The goal is a volume per atom of 32.001 Å³ for Te (P3_121), within 0.100 Å³. We vary the biaxial strain in the (0001) plane and calculate each setting with PBEsol+D3 in SIESTA. We pick the answer from -3, -1.5, 0, +1.5 and +3 %, because those are the only settings we can run.

We start at -3 % and get 30.378 Å³.

So far the result is too low. We know that stretching a crystal usually gives it more volume, so the next run uses -1.5 % and gives 30.942 Å³.

A straight line through the last two points meets the target at roughly +1.3 %. At +1.5 %, the nearest setting, we get 32.013 Å³.

This meets the target of 32.001 Å³ within the tolerance, which ends the search after three runs.